We want to know at which biaxial strain in the (001) plane the mean nearest-neighbour distance of Co7Pt (Fm-3m) comes to 2.526 Å, give or take 0.001 Å. The calculations were done with r2SCAN in VASP. Keep in mind that we can run it at 0, +1, +2 and +3 %, and at no other setting.

I started at 0 %, which gave 2.539 Å. The first run was at one end of the available settings, and its result came out too high. That leaves only the settings on one side, so the next run used +2 %, which gives 2.531 Å.

Going by a straight line through the last two points, the target should be reached near +3.3 %. The nearest available setting, +3 %, gave 2.526 Å. This result is close enough to 2.526 Å, so no further runs are needed. The search took three runs in total.